### Screening films that contain selenium for a target ionisation energy

The question is which of 11 films that contain selenium reaches an ionisation energy of 5.07 eV within 0.05 eV. Calculations with PBEsol in the unnamed plane-wave code address one candidate at a time.

Earlier calculations give the following values of mean nearest-neighbour distance for the candidates.

| candidate | crystal structure | film | mean nearest-neighbour distance (Å) |
|---|---|---|---|
| GaCdSbSe(11-20) | R3m | 6.5 Å | 2.5308 |
| Zn2CdSe2S(11-20) | P3m1 | 10.1 Å | 2.3776 |
| Ge3SnTe2Se2(010) | Cm | 4.1 Å | 2.6353 |
| Pb4TeSe2S(110) | P4mm | 15.4 Å | 2.8795 |
| Zn4Se3S(11-20) | R3m | 9.8 Å | 2.3558 |
| InCdAgSe3(010) | Cm | 8.5 Å | 2.5622 |
| MgSe(110) | rock salt | 7.8 Å | 2.5745 |
| SrAlGaSe4(101) | P4/nbm | 9.6 Å | 2.4500 |
| Mg4Se3S(11-20) | P-6m2 | 11.1 Å | 2.5274 |
| ZnHgSeS(11-20) | P3m1 | 4.0 Å | 2.3465 |
| Mg2ZnSe2S(100) | Cmc2_1 | 18.5 Å | 2.4139 |

Guide for the choice: in earlier results on films that contain selenium, those with a larger mean nearest-neighbour distance mostly had a lower ionisation energy.

1. Candidate 1, ZnHgSeS(11-20): ionisation energy 5.86 eV.
2. Too high. Next is InCdAgSe3(010), with the larger mean nearest-neighbour distance of 2.5622 Å, giving 5.53 eV.
3. The last two results, joined by a straight line, place the target near a mean nearest-neighbour distance of 2.8629 Å. Pb4TeSe2S(110), with 2.8795 Å, is closest of those left. Result: 4.38 eV.
4. From a straight line through the last two points, the target corresponds to a mean nearest-neighbour distance of about 2.6891 Å. Ge3SnTe2Se2(010), at 2.6353 Å, comes nearest among those left and yields 4.71 eV.
5. That is too low. Next comes a crystal with a smaller mean nearest-neighbour distance: MgSe(110), at 2.5745 Å. It gives 5.10 eV.

This crystal matches the target of 5.07 eV. The search ends after five runs.